Exercise: setting the volume per atom of ZrNbN2 (P4/mmm) by changing the biaxial strain in the (001) plane

At which biaxial strain in the (001) plane does the volume per atom of ZrNbN2 (P4/mmm) reach 11.222 Å³, within 0.010 Å³? We answer this with PBEsol calculations in VASP. In this exercise, calculations are limited to -0.5, 0, +0.5 and +1 %.

We start at 0 % and get 11.130 Å³.
At this point the result is too low, and stretching a crystal usually gives it more volume. The search therefore continues with +0.5 %, which yields 11.215 Å³.
We are within the tolerance now, so the search stops here after two runs.